# Finding the biaxial strain in the (001) plane that gives BaCl2 (Pnma) a chosen band gap

For BaCl2 (Pnma), the band gap is to reach 6.01 eV, within 0.02 eV. The biaxial strain in the (001) plane needed for this is found with HSE06@PBE calculations in GPAW 26.7.0. These calculations start from structures relaxed with PBEsol. Values can be obtained at -3.6, -2.4, -1.2 and 0 %, but not in between.

The first run, at 0 %, gives 6.33 eV. Too high a result at the end of the range leaves only one direction open. The first run gave such a result. The next run therefore uses -2.4 %. It yields 6.12 eV. A straight line through the last two points crosses the target at about -3.7 %. The run at -3.6 %, the nearest setting, gives 6.01 eV. This lies close enough to the target of 6.01 eV. The search stops after three runs.